Which of 13 crystals that contain tantalum has a transverse speed of sound of 2.5 km/s, within 0.1 km/s? I calculate the transverse speed of sound with SevenNet-l3i5 in SevenNet 0.13.0, one candidate at a time.

The mean atomic mass is known for all candidates. The table below shows it.

| candidate | mean atomic mass (u) |
|---|---|
| TaVN2 (P-6m2) | 65 |
| Sr2TaFeO6 (P4/mmm) | 51 |
| Sr3LiTaO6 (R-3c) | 50 |
| TiTa2Cr2C5 (I4/mmm) | 57 |
| Ta2Al3Rh (P6_3/mmc) | 91 |
| Ti4TaAlGa4 (C2/m) | 68 |
| TaPb2AsS6 (C2/m) | 86 |
| BaTaO3 (cubic perovskite) | 73 |
| Ti3Ta3Al2C4 (P3m1) | 66 |
| TiTaNbN3 (I4mm) | 61 |
| Ta6Nb (C2/m) | 168 |
| TaW (Cmmm) | 182 |
| TaPd3Rh5 (Imm2) | 113 |

I choose the candidates using a trend from earlier results: among crystals that contain tantalum, the transverse speed of sound is mostly lower where the mean atomic mass is higher. I begin the search with TaVN2 and obtain 2.9 km/s. The result is above the target. I therefore choose Ta2Al3Rh, with a higher mean atomic mass of 91 u, and get 2.5 km/s. So this crystal is the one I wanted, and I stop here.